We seek the biaxial strain in the (100) plane for which the in-plane stress of Sc3Al2N5 (C2/m) equals 6.8 GPa within 1.0 GPa. The calculations are done with r2SCAN using VASP. Only the settings -3, -1.5, +1.5 and +3 % were available for the runs.

A first calculation at -3 % returns -16.8 GPa.

The value obtained so far is too low. Since more stretching needs more tensile stress, the search moves to -1.5 %. This run gives -7.9 GPa.

The last two runs suggest, on a straight line, a setting of about +1.0 %. The closest available choice is +1.5 %, which gives 7.0 GPa.

This value meets the target of 6.8 GPa within the tolerance. The search is complete.